This record covers a search among 17 crystals that contain antimony for a quasiparticle mass enhancement of 0.98 within 0.03. The quasiparticle mass enhancement of each candidate was calculated individually, using PBEsol+DMFT in w2dynamics 1.1.5 on the bands of Quantum ESPRESSO 7.5. Before these calculations, all structures were relaxed with r2SCAN. The DMFT results are for the paramagnetic state at 600 K.

Earlier calculations had given the following values of maximum lasting d-shell moment for the candidates.

```
candidate              max. lasting moment of a d shell (μB)
NaLuRhSb (P-43m)                                       0.057
FeSb (P6/mmm)                                          1.579
Ti2FeCoSb2 (R3m)                                       0.942
MgNiSb (half-Heusler)                                  0.057
Nb3Sb (Pm-3n)                                          0.049
VSb3N5 (Cm)                                            0.044
Sr2NiCuSb2 (P-6m2)                                     0.304
NiSnSb (half-Heusler)                                  0.062
GaNi4Sn2Sb (I4/mmm)                                    0.086
VRh12Sb3 (Im-3m)                                       0.043
Ti2CuSb3 (P-4m2)                                       0.241
InNi4Sn2Sb (I4/mmm)                                    0.083
Ni3Sn2Sb (P6/mmm)                                      0.054
NiAuSnSb (P3m1)                                        0.054
Cu3SbS4 (Pmm2)                                         0.010
VRh6Sb (P4/mmm)                                        0.153
Rh3Sb (Cu3Au type)                                     0.033
```

For crystals that contain antimony, earlier results indicated that the quasiparticle mass enhancement was mostly larger where the maximum lasting d-shell moment was larger. The search made use of this.

1. The search started with FeSb, which gave 3.46.
2. Too high. The next candidate, Cu3SbS4, had a smaller maximum lasting d-shell moment (0.010 μB) and gave 1.00.

Cu3SbS4 gave 1.00 and met the target. The search was closed after two runs.